The maximum zone-centre phonon frequency without LO shift of NaHg2 (P6/mmm) was to be brought to 107.8 cm⁻¹, within 0.6 cm⁻¹, by choice of the biaxial strain in the (0001) plane. The runs used PBE in VASP. Only the settings -1, 0, +1 and +2 % were available for the runs.

The search began at −1 %, which gave 112.7 cm⁻¹. After the first run at an extreme setting gave a value that was too high, the search was limited to settings on one side. The result for +1 % was 106.4 cm⁻¹. The runs at −1 % and +1 % lay on either side of the target, so 0 % came next, with 109.5 cm⁻¹. Neither 0 % nor +1 %, adjacent among the available settings, gave a result within the tolerance, although 107.8 cm⁻¹ lay between their results. Interpolating linearly between the two suggested about +0.5 %. The better result came from +1 %, with 106.4 cm⁻¹.